### Matching a wanted effective electron mass among single layers

To find which of 10 single layers reaches an effective electron mass of 0.112 mₑ, to within 0.020 mₑ, the candidates go through PBEsol calculations in GPAW one at a time. Before these calculations, the crystal structures were relaxed with r2SCAN. Each candidate's band gap has been calculated before. The values are as follows.

```
candidate    band gap (eV)
ScBiSb2Se6           0.855
BiSbTe3              0.779
W2MoTe3Se2S          1.228
Ga3Se2S              2.057
WMoTe2S2             1.024
ZnSn3O4              2.543
BiSbS3               0.803
In3Se2S              1.536
WMoTe2SeS            1.159
BiSbSe3              0.618
```

The search is guided by earlier results for single layers, in which a larger band gap usually came with a larger effective electron mass.

We begin with BiSbS3. Its effective electron mass comes out as 0.199 mₑ. That is too high, so the next candidate should have a smaller band gap: BiSbSe3, at 0.618 eV. It gives 0.122 mₑ. This crystal meets the target, and the search stops here.